Searching crystals of space group Imm2 for a wanted maximum zone-centre phonon frequency without LO shift

Which of these 13 crystals of space group Imm2 has a maximum zone-centre phonon frequency without LO shift of 229 cm⁻¹, within 20 cm⁻¹? The maximum zone-centre phonon frequency without LO shift is calculated with MACE-MPA-0 in MACE 0.3.16, one candidate at a time. Earlier calculations give the bulk modulus of each candidate, listed below.

```
candidate,bulk modulus (GPa)
HfTi2WO8,185.51
CoNi2Cu4,153.88
W3MoC4,458.86
Ga5Sb4As,49.06
Si7Ge3C4,121.69
Cr3MoN2,199.52
Ge5Sn3C2,71.47
MgHfFe2Pt2,173.73
BaSrSb,26.35
Zn3Te2Se,48.11
AlGa4As4P,72.57
Al2In3As5,61.35
Ga3BiAsP,56.02
```

Earlier results for crystals of space group Imm2 show that those with a higher bulk modulus mostly have a higher maximum zone-centre phonon frequency without LO shift. This helps decide which candidate to try next.

We start with Si7Ge3C4, which gives 595 cm⁻¹. That is too high, so next comes a crystal with a lower bulk modulus: BaSrSb, at 26.35 GPa. It gives 109 cm⁻¹. Going by a linear estimate through the last two results, the target needs a bulk modulus of about 49.89 GPa. Next is Ga5Sb4As, closest at 49.06 GPa, which gives 222 cm⁻¹. That matches the target of 229 cm⁻¹, so the search ends here.